### Finding the biaxial strain in the (0001) plane that gives SiC (P6_3mc) a chosen electronic permittivity

This section searches for the biaxial strain in the (0001) plane that gives SiC (P6_3mc) an electronic permittivity of 7.19, within 0.01, using PBE in VASP. The workflow can run calculations only at -1, 0, +1 and +2 %.

At 0 %, the first calculation gives 7.13.

The result lies below the target. A second run at +2 % is needed to find the direction, and it gives 7.23.

From a straight line through the last two points, the target should lie near +1.2 %. The nearest setting we can use is +1 %, and it gives 7.17.

The search ends without a setting inside the tolerance. The target of 7.19 falls between the results of +1 % and +2 %, two neighbouring settings, but neither lands close enough. The better of them is +1 %, at 7.17. Linear interpolation between the two results gives about +1.3 % for the target.